The task is to find which of 9 crystals of the NiAs type has a Debye temperature of 348 K, within 10 K. The Debye temperature is calculated one candidate at a time with SevenNet-0 in SevenNet 0.13.0. Previous calculations provide the volume per atom of all candidates, as follows:

| candidate | volume per atom (Å³) |
|---|---|
| NiTe | 18.48 |
| GaAs | 19.79 |
| NbN | 10.95 |
| RhTe | 20.51 |
| ScTe | 25.60 |
| PdTe | 22.24 |
| FePd | 13.98 |
| CoCu | 11.43 |
| WN | 10.31 |

A helpful pattern from earlier work on crystals of the NiAs type is that those with a larger volume per atom mostly have a lower Debye temperature. We can use that to decide which candidate to try.

I started with RhTe, which gives 195 K. Too low, so the next choice is a crystal whose volume per atom is smaller. That is FePd, at 13.98 Å³, and it comes out at 307 K. The last two results, joined by a straight line, reach the target at a volume per atom near 11.59 Å³. CoCu is the nearest remaining candidate, at 11.43 Å³, and comes out at 354 K. This crystal is the answer, since its result is within the tolerance of the target.